We have 11 films with (110) faces and want one with an electron affinity of 4.063 eV, within 0.100 eV. The electron affinity is calculated for one candidate at a time, with PBEsol using GPAW.

The following table shows the band gap of the candidates, as found in earlier calculations.

| candidate | crystal structure | film | band gap (eV) |
|---|---|---|---|
| CsKMnH6(110) | F-43m | 9.0 Å | 1.72 |
| Rb2Se3(110) | Cmc2_1 | 12.5 Å | 0.92 |
| C(110) | diamond | 3.8 Å, H-capped | 2.76 |
| GaInTl2Se4(110) | P2/m | 6.8 Å | 1.24 |
| Cs3I2Br(110) | P4/mmm | 6.3 Å | 3.70 |
| NaAgO(110) | half-Heusler | 3.9 Å | 0.77 |
| ZnSe(110) | zinc blende | 10.0 Å | 1.79 |
| SiGe(110) | zinc blende | 5.9 Å, H-capped | 1.44 |
| Ga2GeTe(110) | I-42d | 8.4 Å | 0.57 |
| SiGe2Sn(110) | I-42d | 4.1 Å, H-capped | 1.84 |
| Al2O3(110) | C2/m | 5.7 Å | 3.93 |

In earlier results for films with (110) faces, the band gap and the electron affinity have mostly moved in opposite directions, so that a larger band gap usually means a smaller electron affinity. We follow this pattern when choosing the next candidate.

First we calculate SiGe(110) and obtain 3.245 eV.

Below the target: a smaller band gap is needed, and NaAgO(110), at 0.77 eV, gives 4.018 eV.

This matches the target within the tolerance, so this crystal is the one we were looking for.